### Progress on finding a wanted minimum direct gap among crystals that contain sulfur

Which of 14 crystals that contain sulfur has a minimum direct gap of 0.88 eV, within 0.10 eV? We calculate the minimum direct gap one candidate at a time with PBE in VASP.

For each candidate, the volume per atom is already known from earlier calculations:

```
candidate          volume per atom (Å³)
SiS2 (I-42d)                     23.119
Mg2Zn2TeSeS2 (P1)                24.804
BaTiSO2 (P4/mmm)                 16.419
Pb2SeS (R-3m)                    28.537
Zn3CdSeS3 (Cm)                   22.451
Hf2SN2 (P6_3/mmc)                14.287
ZnS (wurtzite)                   20.195
HfAu2S3 (Cc)                     28.763
ZnSO4 (Pnma)                     12.007
Au2PbS3 (Cc)                     35.051
MgHgS2 (R3m)                     24.933
Zr2Pb2Se5S (Amm2)                31.855
K2Hg3Ge2S8 (C2)                  28.016
Cd3SnSe2S2 (P3m1)                29.755
```

The choice follows a trend from earlier results for crystals that contain sulfur: where the volume per atom is larger, the minimum direct gap is mostly smaller.

For Au2PbS3, the first candidate, we get 0.35 eV.

The result is too low, so we move to a crystal with a smaller volume per atom: Zr2Pb2Se5S, with 31.855 Å³. It gives 0.26 eV.

Zr2Pb2Se5S does not follow the rule of thumb: its result moves away from the target. Other factors besides volume per atom play a part, and we keep searching. To bring the value up, we take K2Hg3Ge2S8, a crystal with a smaller volume per atom of 28.016 Å³. The result is 2.05 eV.

A linear estimate from the last two results suggests a volume per atom of roughly 30.525 Å³. The closest remaining candidate is Cd3SnSe2S2, with 29.755 Å³, whose calculation yielded 0.87 eV.

This is the crystal in question, and the search ends after four runs.